# Which of the crystals of space group P-6m2 has the mean nearest-neighbour distance we want

Out of 9 crystals of space group P-6m2, we want the one with a mean nearest-neighbour distance of 2.20 Å, give or take 0.04 Å. Each candidate gets its own rVV10 run in the unnamed code.

The table lists the mean atomic mass for each candidate. We have those numbers already.

```
candidate  mean atomic mass (u)
AlB3N4                       14
GaHgSeS                      95
TaFeSe2S2                    76
VFeSe2S2                     55
PtMoSe4                     101
TaWO4                        71
AlBN2                        16
NbFeSe2S2                    62
WTeS                        114
```

We look at earlier results for crystals of space group P-6m2. Those with a higher mean atomic mass mostly show a larger mean nearest-neighbour distance. So we choose with that in mind.

Start with GaHgSeS. It comes out at 2.51 Å. That's above the target. We go for a lower mean atomic mass: TaWO4, with 71 u. Result: 2.08 Å. The straight line through the last two results hits the target near 78 u in mean atomic mass. Of the crystals left, TaFeSe2S2 is nearest, with 76 u. It comes out at 2.47 Å. So the search ends without a match. From what we have seen, and from the rule we used, the right crystal would have its mean atomic mass between 71 u and 76 u. No remaining candidate has that. The closest was TaWO4, with 2.08 Å.